Here we have 11 crystals of three elements, and we want the one whose elastic constant C11 is 73 GPa, within 10 GPa. We'll compute elastic constant C11 candidate by candidate with PBEsol in the unnamed plane-wave code.

The table below collects the mean nearest-neighbour distance of the candidates, as found in earlier calculations.

| candidate | mean nearest-neighbour distance (Å) |
|---|---|
| MgTiN2 (P3m1) | 2.017 |
| Al2GeC (P6_3/mmc) | 2.242 |
| Cd5HgTe6 (P3m1) | 2.811 |
| Pb4Te3Se (R3m) | 3.067 |
| TaSiC2 (R3m) | 1.955 |
| Ag2ClF (P4/mmm) | 2.505 |
| InAg2Au (P-3m1) | 2.867 |
| KAsO2 (R-3m) | 2.327 |
| Ti3NbCu2 (P4/mmm) | 2.673 |
| InCuSn (half-Heusler) | 2.736 |
| ZrHf3N4 (I4/mmm) | 2.246 |

Earlier results for crystals of three elements show that those with a larger mean nearest-neighbour distance mostly have a lower elastic constant C11. We can use that to guide the choice.

We start with ZrHf3N4, and its elastic constant C11 comes out at 611 GPa.

Too high. Next is Pb4Te3Se, whose mean nearest-neighbour distance is larger at 3.067 Å, and it gives 70 GPa.

So this is the crystal we were looking for.